Sought: one of 9 crystals with the Heusler structure with a lattice parameter a of 5.736 Å, within 0.040 Å. Candidates are calculated one at a time with LDA in SIESTA 5.4.2. The mean atomic mass of each candidate is already known:

```
candidate  mean atomic mass (u)
LiGa2Ru                   61.86
LiCo2Si                   38.22
LiGa2Ir                   84.65
Cu2PdSn                   88.06
Sc2ZnPd                   65.43
Ga2RhRu                   85.86
Mn2CrSi                   47.49
Sc2ZnGa                   56.25
In2NiSn                  101.76
```

For crystals with the Heusler structure, earlier results link a higher mean atomic mass to a larger lattice parameter a in most cases. The choice follows this rule.

Starting with Sc2ZnGa gives a lattice parameter a of 6.504 Å.

This is too high, so the next candidate has a lower mean atomic mass: LiCo2Si, with 38.22 u. It gives 5.355 Å.

Following a linear estimate, the target should lie at a mean atomic mass of about 44.20 u. No remaining crystal is closer to this than Mn2CrSi, at 47.49 u. Its result is 5.503 Å.

The three runs ended without a result for 5.736 Å. No untried candidate has a mean atomic mass between 47.49 u and 56.25 u, the range in which the results and the search rule place the wanted crystal. The closest was Mn2CrSi, with 5.503 Å.